Which of these 11 films with (11-20) faces reaches a surface energy of 2.251 J/m², within 0.100 J/m²? Candidates are calculated singly with PET-OMAD-S in UPET. Start from mean nearest-neighbour distance, known for each candidate from earlier calculations.

```
candidate,crystal structure,film,mean nearest-neighbour distance (Å)
AlGa3InP5(11-20),R3m,7.8 Å,2.352
ScTlSe2(11-20),R-3m,3.9 Å,2.696
Ca2TeSe(11-20),R-3m,6.5 Å,2.949
CuRu3(11-20),P-6m2,5.4 Å,2.493
Al3Ir(11-20),P6_3/mmc,4.3 Å,2.504
NbC(11-20),P6_3/mmc,6.2 Å,2.116
ZnCuSe2(11-20),R3m,3.9 Å,2.303
Y2ScInN4(11-20),R-3m,8.3 Å,2.211
Zr(11-20),hcp,4.8 Å,2.960
V3Al2WC2(11-20),P3m1,7.3 Å,2.144
Mg2GeSe3(11-20),P-3m1,5.9 Å,2.658
```

Guide: in earlier results for films with (11-20) faces, the surface energy is mostly lower where the mean nearest-neighbour distance is larger. Candidate 1 is V3Al2WC2(11-20), which gives 2.971 J/m². Since the value is too high, ZnCuSe2(11-20) follows, its mean nearest-neighbour distance being larger at 2.303 Å. It yields 0.397 J/m². A straight line through the last two results puts the target at a mean nearest-neighbour distance of about 2.188 Å. Of the crystals left, Y2ScInN4(11-20) comes nearest (2.211 Å), and it gives 2.208 J/m². The search ends here: this crystal is the one sought, after three runs.